**Identifying a crystal with a set change in volume per atom among antimony-doped crystals that contain selenium**

Among 11 antimony-doped crystals that contain selenium, we search for one with a change in volume per atom of -0.5 % within 0.1 %. Candidates are computed one by one using PBE+D3(BJ) in the unnamed plane-wave code. Previously calculated values of the distance to the site's neighbours for all candidates are collected in the table that follows.

| candidate | crystal structure | defect | mean distance to neighbours (Å) |
|---|---|---|---|
| Ge2Se3S | P3m1 | Sb-doped, cell of 24 atoms | 2.54 |
| SnSeS | P3m1 | Sb-doped, −1.2% biaxial strain in the (0001) plane, cell of 27 atoms | 2.92 |
| Hf3TeSe4S | P3m1 | Sb-doped, cell of 36 atoms | 2.95 |
| Zr3Se4S2 | R3 | Sb-doped, cell of 36 atoms | 2.90 |
| Ga2TeSe | P3m1 | Sb-doped, cell of 48 atoms | 2.63 |
| Zr2Hf3Se10 | P-3m1 | Sb-doped, cell of 45 atoms | 2.89 |
| Mo4SeS7 | P3m1 | Sb-doped, cell of 48 atoms | 2.65 |
| Ge5Se3S7 | P3m1 | Sb-doped, cell of 60 atoms | 2.69 |
| NbSn2Se2S4 | P3m1 | Sb-doped, cell of 36 atoms | 2.93 |
| HfSnSe2S2 | P3m1 | Sb-doped, cell of 24 atoms | 2.90 |
| Mo4Se5S3 | Cm | Sb-doped, cell of 24 atoms | 2.65 |

Guided by earlier results for antimony-doped crystals that contain selenium, in which a larger distance to the site's neighbours mostly accompanies a smaller change in volume per atom, the search picks candidates accordingly.

We begin with Sb-doped HfSnSe2S2, obtaining -0.3 %. A larger distance to the site's neighbours is needed, and Sb-doped SnSeS (2.92 Å) is calculated next, returning 0.3 %. With Sb-doped SnSeS, the rule of thumb based on distance to the site's neighbours fails, and the result moves away from the target. The search continues. Next is Sb-doped Hf3TeSe4S, whose distance to the site's neighbours of 2.95 Å is larger. Its result is -0.5 %. Since this agrees with the target of -0.5 %, the search ends with this crystal.